Target: a mean nearest-neighbour distance of 2.5134 Å, within 0.0200 Å, among 12 crystals that contain platinum. Each candidate is calculated in turn with PBE in CP2K 2026.2.

Already available for all candidates is the mean atomic mass, shown below.

```json
[
  {"candidate": "NiPtIr2Si4 (Pm)", "mean atomic mass (u)": 93.8},
  {"candidate": "CoPtRu2Si8 (R3m)", "mean atomic mass (u)": 56.7},
  {"candidate": "Pd3PtSi3Ge (Pm)", "mean atomic mass (u)": 83.9},
  {"candidate": "Zn5Ni4Pt (C2/m)", "mean atomic mass (u)": 75.7},
  {"candidate": "TaPtSi (half-Heusler)", "mean atomic mass (u)": 134.7},
  {"candidate": "ZrTaZnPt (P4mm)", "mean atomic mass (u)": 133.2},
  {"candidate": "Ni3PtGe4 (P4/mmm)", "mean atomic mass (u)": 82.7},
  {"candidate": "Zn4Cu2AuPt (Pmmm)", "mean atomic mass (u)": 97.6},
  {"candidate": "Y2PtSnO6 (R-3)", "mean atomic mass (u)": 58.8},
  {"candidate": "PdPt3 (Cu3Au type)", "mean atomic mass (u)": 172.9},
  {"candidate": "Ni2PtRuSi4 (Pm)", "mean atomic mass (u)": 65.7},
  {"candidate": "PtMo (P4/mmm)", "mean atomic mass (u)": 145.5}
]
```

As earlier results for crystals that contain platinum show, a higher mean atomic mass usually means a larger mean nearest-neighbour distance. Candidates are chosen with this in mind.

First up is TaPtSi, at 2.5986 Å.

Too high. Moving to a lower mean atomic mass, the next candidate is Zn4Cu2AuPt (97.6 u), which gives 2.6620 Å.

Zn4Cu2AuPt goes against the rule of thumb, showing that mean atomic mass does not fully determine the result. Further candidates follow. Next, Ni2PtRuSi4, picked for its lower mean atomic mass of 65.7 u because the last value was too high. It returns 2.3553 Å.

The next choice follows a straight line through the last two results, which reaches the target at a mean atomic mass near 82.1 u. Nearest remaining is Ni3PtGe4 (82.7 u), with 2.6131 Å.

Drawing a straight line through the last two points places the target near a mean atomic mass of 76.1 u. Zn5Ni4Pt (75.7 u) is nearest among those left and gives 2.5201 Å.

That matches the target of 2.5134 Å, and the search ends after five runs.